This search goes through 14 sheets that contain tellurium to find one whose minimum direct gap is 1.12 eV, within 0.02 eV. Candidates are run one at a time with r2SCAN+rVV10 in the unnamed code. For each candidate, the mean nearest-neighbour distance is already available from earlier calculations. The values are as follows.

```json
[
  {"candidate": "MoTe2", "form": "single layer", "mean nearest-neighbour distance (Å)": 2.719},
  {"candidate": "SnSb2Te2Se2", "form": "single layer", "mean nearest-neighbour distance (Å)": 2.896},
  {"candidate": "GeBi2Te3Se", "form": "single layer", "mean nearest-neighbour distance (Å)": 2.960},
  {"candidate": "Bi2Te3", "form": "2 layers", "mean nearest-neighbour distance (Å)": 3.096},
  {"candidate": "PbBi2Te4", "form": "2 layers", "mean nearest-neighbour distance (Å)": 3.127},
  {"candidate": "BiSb5Te6Se3", "form": "single layer", "mean nearest-neighbour distance (Å)": 2.978},
  {"candidate": "Mo2Te3S", "form": "single layer", "mean nearest-neighbour distance (Å)": 2.562},
  {"candidate": "GeSb2Te3Se", "form": "single layer", "mean nearest-neighbour distance (Å)": 2.907},
  {"candidate": "ScInTe3", "form": "2 layers", "mean nearest-neighbour distance (Å)": 2.806},
  {"candidate": "Bi3SbTe6", "form": "3 layers", "mean nearest-neighbour distance (Å)": 3.055},
  {"candidate": "GeSb2Te2Se2", "form": "single layer", "mean nearest-neighbour distance (Å)": 2.850},
  {"candidate": "SnTe", "form": "single layer", "mean nearest-neighbour distance (Å)": 2.895},
  {"candidate": "WTe2", "form": "2 layers", "mean nearest-neighbour distance (Å)": 2.722},
  {"candidate": "GeBiSbTe4", "form": "single layer", "mean nearest-neighbour distance (Å)": 2.979}
]
```

Among sheets that contain tellurium, a larger mean nearest-neighbour distance has mostly gone with a smaller minimum direct gap in earlier results, and the search uses this to choose the next candidate.

Our first calculation, for Mo2Te3S, gives a minimum direct gap of 1.24 eV. Since the value is too high, we pick MoTe2, whose mean nearest-neighbour distance is larger at 2.719 Å. The calculation gives 1.17 eV. Drawing a straight line through the last two results, we expect the target near a mean nearest-neighbour distance of 2.831 Å. The closest remaining candidate is GeSb2Te2Se2 at 2.850 Å, which gives 0.69 eV. A linear estimate based on the last two results points to a mean nearest-neighbour distance of about 2.733 Å. The nearest candidate still available is WTe2, with 2.722 Å. It gives 1.13 eV. Its result is within the tolerance, so the search stops here with this crystal as the answer.